This search addresses the biaxial strain in the (001) plane at which AlGa2As3 (Imm2) attains a mean nearest-neighbour distance of 2.474 Å (tolerance 0.001 Å), using GPAW at the PBEsol level. The accessible settings were limited to -1.6, -0.8, 0, +0.8 and +1.6 %, and no intermediate values were considered.

A value of 2.461 Å results from the initial calculation at 0 %. Because stretching a crystal usually moves its atoms apart and the current value was too low, +1.6 % was chosen for the next run, giving 2.474 Å. This result is within the tolerance, so the search was concluded.